At which pressure does the density of ZnHgS2 (P6_3mc) come to 6.00 g/cm³, within 0.02 g/cm³? Calculations with PBE in Quantum ESPRESSO are used to answer this. Only the settings 0, 1.5, 3 and 4.5 GPa were available for the runs.

With the setting at 0 GPa, the first result is 5.87 g/cm³.

With the value too low, the choice of the next setting follows from the fact that pressure raises the density. It is 1.5 GPa, with a result of 6.01 g/cm³.

Here the target of 6.00 g/cm³ is met within the tolerance, after two runs in total.